# Identification of a crystal with a prescribed maximum atomic spin moment among crystals that contain mercury

Which of 10 crystals that contain mercury has a maximum atomic spin moment of 3.8 μB, within 0.3 μB, is examined here with PBE in VASP 6.6.1, the maximum atomic spin moment being calculated for one candidate at a time.

As a starting point, the volume per atom of each candidate, as determined in earlier calculations, is shown below.

| candidate | structure | volume per atom (Å³) |
|---|---|---|
| Co2HgO3 | Cm | 14.3 |
| Eu3LuCd2Hg2 | P-4m2 | 28.3 |
| GdCdHgPt | F-43m | 21.9 |
| Hg3Ru9B2C | P-3m1 | 14.1 |
| Tl3Ni13Hg6 | P-3m1 | 15.4 |
| Ni2Hg3Ge | Fd-3m | 17.0 |
| MnHgSe2 | P3m1 | 28.1 |
| GdZnHgPt | F-43m | 20.5 |
| TiMnHg2O6 | P4/mmm | 11.5 |
| KCo2Hg9 | P6/mmm | 25.2 |

The choice of candidates was guided by earlier results for crystals that contain mercury, according to which those with a larger volume per atom mostly show a larger maximum atomic spin moment.

Calculation of Ni2Hg3Ge as the first candidate yields 0.0 μB. The value is too low, and KCo2Hg9, having a larger volume per atom of 25.2 Å³, is therefore examined. It gives 1.3 μB. To raise the result, a crystal with a larger volume per atom is selected: Eu3LuCd2Hg2 (28.3 Å³). Its calculation yields 6.6 μB. Linear estimation based on the previous two results points to a volume per atom of about 26.7 Å³. Accordingly, MnHgSe2, with 28.1 Å³, is calculated next, giving 4.3 μB. No further crystal was identified. From the results obtained so far and the rule used to guide the search, the desired crystal is expected to have a volume per atom between 25.2 Å³ and 28.1 Å³, yet none of the remaining candidates falls in this interval. The closest value was found for MnHgSe2, at 4.3 μB.